To find the biaxial strain in the (10-10) plane at which Ga3In2Sb4P (R3m) had a mean nearest-neighbour distance of 2.5988 Å, within 0.0020 Å, a series of PET-MAD-S 1.6 calculations was run in UPET 0.3.1. Only the settings -3, -2, -1 and 0 % were available for the runs.

The search began at 0 %, which gave 2.6116 Å. The result up to this point had been too high. As stretching a crystal usually moves its atoms apart, -1 % lay on the side that should correct this, and it gave 2.5977 Å. The result lay within the tolerance of the target, so the search for 2.5988 Å was complete after two runs.